Problem: for ZnSnP2 (I-42d), which share of P replaced by Sb brings the lattice parameter a to 5.609 Å within 0.030 Å? Each trial is a PET-OMAD-S calculation in UPET 0.3.1. The search is restricted to 0, 25, 50, 75 and 100 %, since no other settings can be run.

We begin at 75 % and obtain 6.102 Å.

Too high. A single run does not tell the direction, so we try 25 % as well and get 5.776 Å.

Still short of the target in the right direction, we move further to 0 %. It yields 5.620 Å.

This lies within the tolerance, so the search ends after three runs.